We look for the strain along [100] under uniaxial stress that brings the uniaxial stress of LaYCu2Sb4 (P4mm) to 1.106 GPa, allowing a deviation of 0.200 GPa. The runs are r2SCAN calculations carried out in VASP. Calculations are available only at -2.4, -1.2, +1.2 and +2.4 %, so the answer has to be chosen from among these settings.

We begin at -2.4 % and obtain -2.442 GPa. We know that more stretching needs more tensile stress. With the value so far too low, this tells us to continue with +1.2 %, and that run yields 1.135 GPa. With this result inside the tolerance, the search is finished. An interpolation between the runs puts exactly 1.106 GPa at roughly +1.17 %.